The mean nearest-neighbour distance of HfMoO5 (Pm) depends on the biaxial strain in the (001) plane, and PBEsol runs in VASP 6.6.1 are used to find where it reaches 1.8756 Å, within 0.0004 Å. Runs are available only at the following settings: -1.5, -0.75, 0, +0.75 and +1.5 %.

Starting at 0 %, the run returns 1.8776 Å. -1.5 % is chosen next because the value is too high and stretching a crystal usually moves its atoms apart. The calculation returns 1.8739 Å. The last two runs define a straight line that meets the target at about -0.81 %. The nearest possible setting, -0.75 %, yields 1.8756 Å. The result matches the target 1.8756 Å within the tolerance, so no further runs are needed.

The table below lists all runs described above, in the order in which they were made.

```
strain (%)  mean nearest-neighbour distance (Å)
0                                        1.8776
-1.5                                     1.8739
-0.75                                    1.8756
```